### Locating a crystal with a given ionisation energy among films that contain magnesium

An ionisation energy of 5.78 eV is wanted, within 0.10 eV. The candidates are 9 films that contain magnesium. Each is calculated in turn, with PBEsol in Quantum ESPRESSO 7.5. For each candidate, band gap has already been calculated. The results are given in the table.

| candidate | crystal structure | film | band gap (eV) |
|---|---|---|---|
| Mg2Zn3S5(11-20) | R3m | 3.9 Å | 3.1 |
| Mg2Si(110) | antifluorite | 8.9 Å | 0.5 |
| MgZn2S3(11-20) | R3m | 5.8 Å | 2.9 |
| MgPb3S4(10-10) | R-3m | 3.5 Å | 0.2 |
| NaMgF3(001) | Pnma | 10.7 Å | 5.9 |
| LiMgN(101) | – | 12 Å, Li at the surface | 1.3 |
| MgHg4Te5(100) | I-4m2 | 6.9 Å | 0.7 |
| Mg3Br4F2(100) | I4/mmm | 3.9 Å | 2.6 |
| MgCd4Se4S(100) | Imm2 | 4.3 Å | 2.0 |

For films that contain magnesium, earlier results indicate that band gap and ionisation energy mostly rise together. The candidates are chosen with this in mind. The first candidate is MgPb3S4(10-10). Its ionisation energy comes out as 4.34 eV. Too low a value is found. Next comes MgCd4Se4S(100), whose band gap is larger, at 2.0 eV. The result is 5.78 eV. This crystal is accordingly the one looked for, and no further crystals are examined.